To find the pressure at which the lattice parameter c of Ba2SiO4 (Pnma) comes to 10.1679 Å, give or take 0.0200 Å, I did a series of PET-MAD-S 1.6 runs in UPET. I have 0, 2, 4 and 8 GPa to choose from when setting up runs, and nothing in between.

I started at 0 GPa, which gives 10.2651 Å. The result so far is too high. Since pressure usually shortens the lattice parameters, I moved to 4 GPa, which gives 10.0698 Å. By a straight line through the two latest results the target lies at about 2.0 GPa. At 2 GPa, the closest available, I get 10.1623 Å. The target of 10.1679 Å is met within the tolerance, and the search stops.